Among 10 crystals of space group Cmmm that contain oxygen, which one reaches a band gap of 0.7 eV, within 0.1 eV? Candidates are calculated one by one with TASK in GPAW. The crystal structures had been relaxed with r2SCAN before these calculations. For all candidates, the mean atomic mass is known beforehand:

```
candidate,mean atomic mass (u)
HfGeO4,52.52
Si3GeO8,23.74
Mg3ZnO4,25.29
Si3SnO8,27.58
TiSi3O8,21.68
SiGeO4,27.45
TiGeO4,30.75
SiGe3O8,31.16
ZnCd3O4,58.33
Ca3ZnO4,31.20
```

Among crystals of space group Cmmm that contain oxygen, a higher mean atomic mass mostly goes with a smaller band gap, at least in earlier results. That is a useful guide here. A first run on SiGe3O8 yields 3.9 eV. That is too high, so a crystal with a higher mean atomic mass comes next: ZnCd3O4, whose mean atomic mass is 58.33 u. It gives 0.7 eV. With that, the search is over, since this crystal meets the target within tolerance.